The question is: what share of S replaced by Se brings the lattice parameter b of Sb2S3 (R-3m) to 4.0342 Å, to within 0.0050 Å? The calculations use PBEsol+D3 in SIESTA. Only the following settings can be used in a run: 0, 16.7, 50, 83.3 and 100 %.

Starting at 0 %, the calculation gives 3.8956 Å. The result of the first run, made at the edge of the range of settings, was below the target. This leaves settings on one side only. Of these, 50 % is run next, with the result 3.9717 Å. A straight line through the last two runs reaches the target at about 91 %. The nearest available setting is 83.3 %, and it gives 4.0215 Å. The result moved toward the target but did not reach it. So we go further, to 100 %, and get 4.0450 Å. Settings 83.3 % and 100 % bracket the target of 4.0342 Å, yet both results lie outside the tolerance, and no setting exists between them. The best available result is therefore 4.0450 Å, obtained with 100 %. Drawing a straight line between the two results gives about 92 % as the point where the target would be reached.